This memo tracks a search on SiC (R3m). The strain along [1-100] under uniaxial stress is varied until the volume per atom is 10.29 Å³ within 0.01 Å³. All runs use PBEsol in VASP 6.6.1. Runs are possible at -2.4, -1.6, -0.8 and 0 % only.

At 0 %, the first calculation gives 10.35 Å³. Current result: too high. From physics, stretching a crystal usually gives it more volume. So the search moves to -1.6 %. Result: 10.24 Å³. A straight line through the last two runs reaches the target at about -0.87 %. The nearest available setting is -0.8 %. It gives 10.29 Å³. That meets the target of 10.29 Å³ within the tolerance. No further runs are needed.